Which biaxial strain in the (100) plane brings the density of Si3GeO8 (C2/m) to 4.769 g/cm³, within 0.007 g/cm³? SevenNet-l3i5 calculations in SevenNet give the answer. Calculations can be done at -1.5, -0.75, 0, +0.75 and +1.5 % and at no other settings.

At +1.5 %, the first run gives 4.624 g/cm³. The current result is too low. This points to +0.75 %, because stretching a crystal usually lowers its density, and the run at +0.75 % gives 4.661 g/cm³. Drawing a straight line through the last two results puts the target near -1.44 %. The closest available setting is -1.5 %, which gives 4.767 g/cm³. That is close enough to the target of 4.769 g/cm³, and the search stops after three runs.